Here the aim is to find, among 13 films that contain gallium, one with a surface energy of 2.288 J/m², within 0.080 J/m². The calculations use r2SCAN in the unnamed plane-wave code and cover one candidate at a time.

Earlier calculations give the mean nearest-neighbour distance for every candidate. They are listed below.

\begin{tabular}{lrrr}
\hline
candidate & crystal structure & film & mean nearest-neighbour distance (Å) \\
\hline
Ga3InSb2As2(11-20) & P3m1 & 4.3 Å & 2.48 \\
GaInSbAs(11-20) & R3m & 8.8 Å & 2.57 \\
ScGa3C3(11-20) & P-6m2 & 8.6 Å & 2.01 \\
Sc3GaN4(100) & I4/mmm & 11.2 Å & 2.16 \\
Al2GaP3(11-20) & P3m1 & 7.7 Å & 2.33 \\
GaAlN2(100) & P-4m2 & 14.1 Å & 1.88 \\
Sc4AlGaN6(010) & C2/m & 4.6 Å & 2.10 \\
GaAlP2(010) & Pmc2\_1 & 6.7 Å & 2.30 \\
Ga2In3As5(11-20) & R3m & 4.2 Å & 2.48 \\
Ga4CdBi4S(010) & R3m & 4.4 Å & 2.59 \\
Ga2InB2Sb5(11-20) & R3m & 4.1 Å & 2.38 \\
Ga2O3(100) & Pbcn & 3.7 Å & 1.89 \\
GaIn4Sb5(100) & I-4m2 & 7.0 Å & 2.78 \\
\hline
\end{tabular}

The choice is guided by earlier results. For films that contain gallium, those with a larger mean nearest-neighbour distance mostly show a lower surface energy. The search begins with Ga2InB2Sb5(11-20), which gives 0.330 J/m². Since this is too low, GaAlN2(100) is chosen next. Its mean nearest-neighbour distance, 1.88 Å, is smaller. It gives 2.261 J/m². That matches the target. No further crystal needs to be checked.